## Identifying a crystal with a chosen Young's modulus among crystals of space group R3m

The Young's modulus is to be calculated, candidate by candidate, for 10 crystals of space group R3m until one matches 75.7 GPa within 4.0 GPa. All runs use PET-OMAD-S in UPET.

Previous calculations provide the following values of mean nearest-neighbour distance for the candidates:

```
candidate,mean nearest-neighbour distance (Å)
MgZn4Te5,2.642
Zn4Te3Se,2.556
Mg6HgTe7,2.790
SnPb4TeSe4,3.045
Al2NiCu,2.465
Al5Sb4P,2.569
AlGa3InP5,2.372
HfNbSiC,2.338
AlGa3InN5,1.945
Si3Ge2Sn3,2.515
```

The choice of the next candidate follows a trend seen in earlier results for crystals of space group R3m: a larger mean nearest-neighbour distance mostly accompanies a lower Young's modulus.

For Mg6HgTe7, the first candidate, the Young's modulus comes out as 25.6 GPa. Too low: the next candidate needs a smaller mean nearest-neighbour distance. Zn4Te3Se, at 2.556 Å, yields 62.3 GPa. Drawing a straight line through the last two results suggests a mean nearest-neighbour distance near 2.471 Å. The nearest remaining candidate is Al2NiCu (2.465 Å), giving 103.1 GPa. A straight line through the last two results puts the target at a mean nearest-neighbour distance of about 2.526 Å. Of the remaining candidates, Si3Ge2Sn3 comes nearest (2.515 Å) and gives 76.0 GPa. The search concludes with this crystal, which matches the target.